Which of 11 films with (100) faces has an ionisation energy of 6.1 eV, within 0.1 eV? We answer this by calculating one candidate at a time with LDA in GPAW. Structural relaxation was done beforehand, with PBEsol. For each candidate, the band gap is known from previous calculations, as listed here.

```
candidate       crystal structure                    film  band gap (eV)
SnO2(100)                P4_2/mnm                   9.5 Å            1.4
Ga2InP3(100)                 Imm2                   7.9 Å            1.2
Bi2Se3(100)                  Pnma                  11.7 Å            0.9
Zr3Hf2O10(100)                  –  9 Å, Hf at the surface            3.2
Ga2O3(100)                   C2/m                   6.0 Å            2.2
Al2O3(100)                   C2/m                  22.9 Å            4.3
CdPbS2(100)                Pmn2_1                   7.7 Å            1.5
Al5As2P3(100)                Imm2                   7.9 Å            1.3
LiGaO2(100)                Pna2_1                  13.5 Å            1.9
LiBiTeSe(100)              Pmn2_1                   4.4 Å            1.2
GaIn2Sb3(100)               I-4m2                   4.5 Å            0.8
```

The choice is guided by earlier results for films with (100) faces. In those, crystals with a larger band gap mostly show a higher ionisation energy. The first calculation, for CdPbS2(100), gives 5.5 eV. We are below the target and go to a larger band gap: the calculation for Ga2O3(100), with a band gap of 2.2 eV, yields 7.4 eV. A straight line through the two latest points gives a band gap of about 1.7 eV. The nearest candidate left is LiGaO2(100) (1.9 eV), which gives 6.0 eV. Hence this crystal is the one we set out to find, and the search ends.